Runs with SevenNet-0 in SevenNet 0.13.0 are used to find the biaxial strain in the (0001) plane that brings the mean nearest-neighbour distance of ZrHfC2 (R-3m) to 2.3152 Å, within 0.0020 Å. The choice is limited to -3.6, -2.4, -1.2 and 0 %, since runs are possible only there.

The first result, at 0 %, is 2.3378 Å. −1.2 % comes next and gives 2.3269 Å. It was chosen because the value so far is too high and stretching a crystal usually moves its atoms apart. By a straight line through the last two points the target lies at about −2.5 %. The run at −2.4 %, nearest to it, gives 2.3162 Å. That lies close enough to the target of 2.3152 Å, and the search stops here.